## Which pressure gives ScTa2GaO8 (Imm2) the wanted density

For ScTa2GaO8 (Imm2), the pressure is varied until the density comes within 0.02 g/cm³ of 7.14 g/cm³. All runs use PET-OMat-S in UPET 0.3.1. Calculations can be run at 0, 2.5, 5, 7.5 and 10 GPa and at no other settings.

Starting at 5 GPa gives a value of 7.32 g/cm³. The last result was too high. The choice of the next setting follows from the fact that pressure raises the density. That setting is 2.5 GPa. It yields 7.24 g/cm³.

The next setting comes from a straight line through the last two runs, which gives about -0.6 GPa. The nearest available choice is 0 GPa. The run there gives 7.15 g/cm³. The result meets the target within the tolerance. No further runs are needed.